For SrCu2O2 (I4_1/amd), the task is to locate the biaxial strain in the (110) plane that gives an in-plane stress of 2.723 GPa, with a tolerance of 0.300 GPa. The runs are done with r2SCAN in VASP. The calculations can only be run at the following settings: -2, -1, +1 and +2 %.

At -2 %, the starting point, the result is -2.995 GPa. Our current result is too low. We know from physics that more stretching needs more tensile stress. This points to +1 % as the next setting, and the calculation gives 1.408 GPa.

A linear estimate based on the last two runs places the target at roughly +1.9 %. At +2 %, the closest setting we can use, the result is 2.735 GPa. This result is close enough to the target of 2.723 GPa, and the search stops after three runs.

The runs described above are listed in the next table in the order in which they were made.

| strain (%) | in-plane stress (GPa) |
|---|---|
| -2 | -2.995 |
| 1 | 1.408 |
| 2 | 2.735 |